An effective hole mass of 0.615 mₑ, within 0.060 mₑ, is to be found among 12 crystals of four elements. Calculations with rSCAN in VASP are carried out for one candidate at a time. For each candidate, the band gap has already been calculated. The values are given below.

| candidate | structure | band gap (eV) |
|---|---|---|
| LiGaSeS | I2_12_12_1 | 3.11 |
| TiSi2GeO8 | P3m1 | 4.92 |
| BaZrAl2O6 | P4/mmm | 2.10 |
| Ta2Fe2BiSb | P-4m2 | 1.06 |
| MgCd2Te2S | I-4m2 | 1.56 |
| Ba2ZrSnO6 | P4/mmm | 2.97 |
| TaPb2BiO6 | Amm2 | 1.87 |
| CsSnI2Br | P4/mmm | 0.49 |
| TaAlSn2O6 | P4/mmm | 1.49 |
| CaMgPb2P4 | I-4 | 0.76 |
| ScAl2InN4 | P3m1 | 2.15 |
| Li2MgC2O6 | R-3 | 5.16 |

For crystals of four elements, a larger band gap has mostly been found to go with a larger effective hole mass in earlier results, and the choice of the next candidate is guided accordingly.

The search begins with CaMgPb2P4, and its effective hole mass is found to be 0.334 mₑ. To raise the result, a crystal with a larger band gap is required, and TaAlSn2O6, with 1.49 eV, is selected. It gives 0.382 mₑ. A straight line through the last two points meets the target at a band gap of about 5.03 eV. The candidate nearest to this among those left is TiSi2GeO8 (4.92 eV), which gives 1.915 mₑ. A linear estimate from the last two results puts the target at a band gap of about 2.01 eV. The closest remaining candidate is BaZrAl2O6 (2.10 eV), for which 1.879 mₑ is obtained. To lower the result, a crystal with a smaller band gap is required, and MgCd2Te2S, with 1.56 eV, is selected. It gives 0.341 mₑ. A straight line through the last two results places the target at a band gap of about 1.66 eV. Of the candidates left, TaPb2BiO6 comes nearest, with 1.87 eV, and it gives 0.634 mₑ. With this, the crystal that was sought has been found.